Goal: find the pressure that brings the change in volume per atom of W5Mo3 (P2) to -1.470 %, give or take 0.200 %. Method: PBE, code: VASP. Only 4, 8, 12 and 16 GPa are available as settings for a run.

The first run, at 12 GPa, gives -3.772 %. We are below the target and do not yet know which way to move. So the next run is at 16 GPa, which gives -4.881 %.

Drawing a straight line through the last two points puts the target near 3.7 GPa. So we go to 4 GPa, which gives -1.341 %. This is within the tolerance, and the search is complete after three runs.